Finding the strain along [001] under uniaxial stress at which CuBC4N4 (P-43m) reaches a target band gap

For CuBC4N4 (P-43m), we searched for the strain along [001] under uniaxial stress yielding a band gap of 4.87 eV within 0.01 eV, with each run calculated at the HSEsol level in the unnamed code. Runs can be carried out only at -4.5, -3, -1.5 and 0 %, with no intermediate settings.

At -1.5 %, the initial run returns 4.85 eV. Being too low, this value called for a second run to establish the direction, and at -3 % we find 4.82 eV. The linear estimate based on the last two runs is about -0.5 %, and the closest setting that can be used, 0 %, gives 4.88 eV. The value is within the tolerance, which ends the search.